### Selecting a crystal by density from crystals that contain oxygen

Which of 13 crystals that contain oxygen has a density of 11.9 g/cm³, within 0.3 g/cm³? The density is calculated with PBEsol in VASP, one candidate at a time.

Known values of the mean atomic mass for all candidates:

| candidate | structure | mean atomic mass (u) |
|---|---|---|
| MgMoPb2O6 | I4/m | 63 |
| HfHgO3 | R-3c | 85 |
| Cu2PbO3 | Cmmm | 64 |
| NaPTeH2O3 | Cm | 29 |
| BaSrHf2O6 | Imm2 | 68 |
| Hf2SO | P-6m2 | 101 |
| LiZnPO4 | Pnma | 24 |
| Ca2SnPbO6 | P4/mmm | 50 |
| Ba3TaRhO7 | I4mm | 67 |
| Cd2SiH2O5 | Imm2 | 33 |
| Ir3RuO8 | Cmmm | 67 |
| YTaSi2O8 | I-4m2 | 38 |
| BaPbO3 | R3m | 79 |

Earlier results for crystals that contain oxygen show that those with a higher mean atomic mass mostly have a higher density. This guides the choice among the candidates.

The first candidate is MgMoPb2O6, with a density of 8.4 g/cm³.

This is too low, so the next candidate has a higher mean atomic mass: HfHgO3, at 85 u. It gives 11.0 g/cm³.

The last two results, joined by a straight line, call for a mean atomic mass near 93 u. Among those left, Hf2SO (101 u) is closest. It gives 12.0 g/cm³.

Its result meets the target of 11.9 g/cm³ within the tolerance, and the search among the crystals ends.